BaO (rock salt): finding the pressure for a given bulk modulus

The bulk modulus of BaO (rock salt) is to be brought to 82.44 GPa, within 1.00 GPa, by choosing the pressure. Each run is a PET-OMAD-S calculation in UPET. Calculations can only be run at the following settings: 0, 1.5, 3 and 6 GPa.

We start at 0 GPa and obtain 72.64 GPa.
Since the first run was already at an end of the range and came out too low, all remaining settings lie on one side. 1.5 GPa is next and gives 78.04 GPa.
A linear estimate from the last two runs puts the target near 2.7 GPa. We take the closest setting, 3 GPa, and obtain 82.61 GPa.
This is within the tolerance of the target, so the search ends here.

The following table sets out each run in turn, in the order in which the calculations were made.

```
pressure (GPa)  bulk modulus (GPa)
0                            72.64
1.5                          78.04
3                            82.61
```